I want the pressure at which the lattice parameter a of LuScAl2O6 (Pmma) reaches 7.421 Å, within 0.005 Å. I calculate it with PET-OMAD-S in UPET. My choice is limited to 0, 2, 4 and 6 GPa.

I start at 6 GPa. It gives 7.312 Å.

I need to correct a value that is too low. Given that pressure usually shortens the lattice parameters, the setting to try is 2 GPa. It yields 7.380 Å.

A linear estimate gives about -0.4 GPa. I take 0 GPa, the nearest setting, and get 7.418 Å.

This result is within the tolerance, so no further runs are needed.